The target is a maximum atomic spin moment of 0.395 μB for Cr4AlSnC2 (P-6m2), to within 0.009 μB. The setting varied is biaxial strain in the (0001) plane, and each run uses PBE+D2 in Quantum ESPRESSO 7.5. All structures were first relaxed with PBEsol. Runs exist for -2.4, -1.2, 0 and +1.2 % only.

The search begins at 0 %, with a result of 0.496 μB. Since one run cannot show the direction, a second is made at -2.4 % after this high value. It returns 0.377 μB. Between -2.4 % and 0 % the target must be crossed. At -1.2 %, in that interval, the result is 0.423 μB. No setting meets the target. Neighbouring settings -2.4 % and -1.2 % give results on either side of 0.395 μB, both outside the tolerance. Of the two, -2.4 % comes closest with 0.377 μB, and a linear interpolation places the target at about -1.9 %.